### Looking for a target mean nearest-neighbour distance among crystals that contain sulfur

Out of 16 crystals that contain sulfur, we want the one with a mean nearest-neighbour distance of 2.210 Å, give or take 0.030 Å. Each candidate gets its own PBE run in SIESTA 5.4.2.

For each candidate we already know the mean atomic mass. Here it is:

| candidate | mean atomic mass (u) |
|---|---|
| Cd4Te2SeS (R3m) | 102.0 |
| HgS (wurtzite) | 116.3 |
| SiGeSn2S8 (C2) | 49.6 |
| BaS (rock salt) | 84.7 |
| Rb2HfCdS4 (P-6m2) | 73.8 |
| ZnS (NiAs type) | 48.7 |
| CaW2PbS6 (P4/mmm) | 80.7 |
| KNbSO2 (P4mm) | 39.2 |
| Bi2SO2 (I4/mmm) | 96.4 |
| Ba2ScNbS6 (Fm-3m) | 60.5 |
| Zn2TeS (R3m) | 72.6 |
| CaFeSO (Cmcm) | 36.0 |
| Mn3HgSeS3 (Pm) | 67.6 |
| Rb2PtS2 (Immm) | 86.0 |
| Cd4Se3S (Cm) | 89.8 |
| La2PS (P4/mmm) | 85.2 |

Here is a useful trend. Among crystals that contain sulfur, when the mean atomic mass is higher, the mean nearest-neighbour distance is mostly larger too. Earlier results show this. We follow it.

1. We start with HgS. Its mean nearest-neighbour distance comes out at 2.599 Å.
2. Above target. Next is BaS, whose mean atomic mass is lower, at 84.7 u. We get 3.221 Å.
3. The rule of thumb didn't hold for BaS. Its result is further from the target. The mean atomic mass alone doesn't decide it. We carry on. With the value above the target, a candidate with a lower mean atomic mass is needed, and CaFeSO (36.0 u) gives 2.208 Å.

This crystal fits. The search ends here.